Target: a mean nearest-neighbour distance of 2.5765 Å, within 0.0020 Å, for Al2Pt (antifluorite). Setting varied: pressure. Method: PET-OMat-S in UPET. No setting other than 0, 1.5, 3 and 4.5 GPa can be run.

Starting at 0 GPa, the value is 2.5801 Å. The value so far is too high. Since pressure usually brings the atoms closer together, the next run uses 3 GPa, which gives 2.5591 Å. With the target bracketed by 0 GPa and 3 GPa, the next setting is 1.5 GPa, which yields 2.5698 Å. No setting meets the tolerance. The results for 0 GPa and 1.5 GPa bracket the target of 2.5765 Å, but neither lies within tolerance. The closest is 0 GPa, at 2.5801 Å. A straight line between the two results reaches 2.5765 Å at about 0.5 GPa.